This report tracks a search among 11 crystals of four elements for a band gap of 3.739 eV within 0.100 eV, using HSE06 in the unnamed code, one candidate per run. The mean atomic mass is available for all candidates:

| candidate | structure | mean atomic mass (u) |
|---|---|---|
| Ba3ZnP2O | P4/mmm | 79 |
| BaPbNCl | Pmm2 | 98 |
| Zn2Sn2Sb3P | C2 | 96 |
| TaNbAg2O6 | R3 | 59 |
| SiGe2Sn3N8 | Cm | 46 |
| ScGaB2O6 | R-3 | 23 |
| In6Sb3PN2 | Cm | 93 |
| Ca2Ti2SO5 | Fmm2 | 29 |
| LiScRhSb | F-43m | 69 |
| TaMo3CN3 | P3m1 | 65 |
| Ba2CeRuO6 | Fm-3m | 61 |

Earlier results show that for crystals of four elements the mean atomic mass and the band gap mostly move in opposite directions: a higher mean atomic mass, a smaller band gap. The choice follows this rule.

1. The first candidate is Ba3ZnP2O, with a band gap of 1.205 eV.
2. The result is below the target, so the next candidate has a lower mean atomic mass. SiGe2Sn3N8, at 46 u, gives 2.058 eV.
3. Too low. We move to a lower mean atomic mass and take ScGaB2O6 (23 u), which gives 6.508 eV.
4. A linear estimate from the last two results places the target near a mean atomic mass of 37 u. The closest remaining candidate is Ca2Ti2SO5, at 29 u, which gives 3.709 eV.

This is the crystal that was looked for, and the search ends.